# In search of the right biaxial strain in the (0001) plane: the maximum zone-centre phonon frequency without LO shift of GaInTeSe (R3m)

At which biaxial strain in the (0001) plane does the maximum zone-centre phonon frequency without LO shift of GaInTeSe (R3m) come to 263.71 cm⁻¹, within 0.70 cm⁻¹? I tried to answer this with PBE+D3(BJ) calculations in GPAW. Only the following settings could be computed: -3, -2, -1 and 0 %.

My first run, at -1 %, gives 253.96 cm⁻¹.

The result is too low, and I do not yet know which way to turn. At -2 %, I get 258.80 cm⁻¹.

The linear estimate from the last two runs is about -3.0 %. The nearest setting I can use is -3 %, which gives 263.56 cm⁻¹.

This is within the tolerance, so the search is over.